We want to know the pressure for which the band gap of H12C22SN2O2 (P-1) comes to 0.69 eV within 0.02 eV. Calculations with TM, carried out in VASP 6.6.1, will tell us. All calculations start from structures that were relaxed with rVV10 in a previous step. For this task, the runs have been set up at 0, 1, 2, 3 and 4 GPa and at no other settings.

We begin with a run at 4 GPa, which gives 0.63 eV. Run one took an extreme setting and fell short. Settings on one side are all that is left. Trying 2 GPa gives 0.79 eV.

The linear estimate based on the last two runs is about 3.3 GPa. Since 3 GPa is the nearest setting we have, we run there and find 0.69 eV. This meets the target of 0.69 eV within the tolerance, and the search is complete.